At which biaxial strain in the (110) plane does AlN (rock salt) have a minimum direct gap of 5.906 eV, to within 0.020 eV? Calculations with RPBE in Elk are used to answer this. As input, the calculations used structures previously relaxed with r2SCAN. We can run the calculations at -4.5, -3, -1.5 and 0 %, and at no other settings.

A first run at -3 % comes out at 6.054 eV.

As the value is above the target and the direction is not yet known, a run at -1.5 % follows. The result is 5.898 eV.

This lies within the tolerance, so the search ends here.

By interpolation, the value would be exactly 5.906 eV at about -1.58 %.